Here the question is which of 11 films that contain sodium gives a surface energy of 0.63 J/m². A deviation of 0.03 J/m² is allowed. The surface energy is calculated candidate by candidate, using PET-OMat-S in UPET. The mean nearest-neighbour distance of every candidate is known from earlier calculations. Here they are.

```
candidate       crystal structure    film  mean nearest-neighbour distance (Å)
Ba3NaN(11-20)            P6_3/mmc   8.3 Å                                 3.01
NaYbS2(11-20)                R-3m   5.8 Å                                 2.66
NaMnP(100)                 P4/nmm   9.4 Å                                 2.50
KNa2Cl3(010)                 Immm  14.8 Å                                 2.88
NaBiS2(11-20)                R-3m   6.1 Å                                 2.79
Na2SO4(001)                  Fddd   9.3 Å                                 1.74
Na4SnS4(001)              P-42_1c   3.5 Å                                 2.59
NaC(110)                 I4_1/acd   9.6 Å                                 1.90
NaBi(110)                  P4/mmm   9.6 Å                                 3.28
Na6SiTe(11-20)              P-6m2   8.0 Å                                 3.03
Na2FeCoF6(110)               C2/m   8.9 Å                                 2.05
```

For films that contain sodium, earlier results link two properties. When the mean nearest-neighbour distance is larger, the surface energy is mostly lower. The search follows this trend.

The first calculation is for Na6SiTe(11-20). It gives a surface energy of 0.26 J/m².

The value is too low. The next crystal, NaMnP(100), has a smaller mean nearest-neighbour distance: 2.50 Å. It gives 0.94 J/m².

The last two results define a straight line. That line meets the target at a mean nearest-neighbour distance near 2.74 Å. So NaBiS2(11-20) is next, at 2.79 Å. It yields 0.62 J/m².

This crystal meets the target of 0.63 J/m². The search is complete.